Picking one of the lead vacancies by its defect formation energy

The aim is to find, among 8 lead vacancies, one with a defect formation energy of 3.17 eV, to within 0.10 eV. Candidates are calculated one after another with PBE, using GPAW.

From previous calculations, the maximum shifts of a host atom of the candidates are:

| candidate | crystal structure | defect | max. shift of a host atom (Å) |
|---|---|---|---|
| Si2Pb3C3 | – | Pb vacancy (next to 3 C), sheet, cell of 31 atoms | 0.38 |
| Ti2SnPb3O9 | Pm | Pb vacancy (site 3 of 3), cell of 29 atoms | 0.57 |
| Ge7Pb | P3m1 | Pb vacancy, cell of 31 atoms | 0.78 |
| Sn2Pb3SeS4 | Cm | Pb vacancy (site 3 of 3), cell of 29 atoms | 0.26 |
| Si3GePb3C5 | P3m1 | Pb vacancy (site 1 of 3), cell of 35 atoms | 0.16 |
| Pb3Te2Se | P-3m1 | Pb vacancy (next to 3 Se and 3 Te), cell of 23 atoms | 0.21 |
| SiGe2Pb3 | P3m1 | Pb vacancy (next to 4 Ge), cell of 23 atoms | 3.15 |
| Si2Ge4SnPb | I-4 | Pb vacancy, cell of 31 atoms | 0.20 |

Among lead vacancies, a larger maximum shift of a host atom has mostly gone with a lower defect formation energy in earlier results. The search uses this to pick candidates.

The first candidate is the Pb vacancy in Sn2Pb3SeS4, with a defect formation energy of 1.54 eV.

That is below the target, so the next candidate has a smaller maximum shift of a host atom: the Pb vacancy in Si3GePb3C5, at 0.16 Å. It gives 4.10 eV.

Above the target. Next is the Pb vacancy in Pb3Te2Se, with a maximum shift of a host atom of 0.21 Å, which is larger. The calculation gives 2.02 eV.

The value falls short, so the next choice is the Pb vacancy in Si2Ge4SnPb, with a smaller maximum shift of a host atom of 0.20 Å. It comes out at 2.02 eV.

Summary after four runs: the wanted crystal should have a maximum shift of a host atom somewhere between 0.16 Å and 0.20 Å, going by the results and the rule behind the search. The untried candidates all lie outside this range, so the search ends here. The closest value obtained was 4.10 eV, for the Pb vacancy in Si3GePb3C5.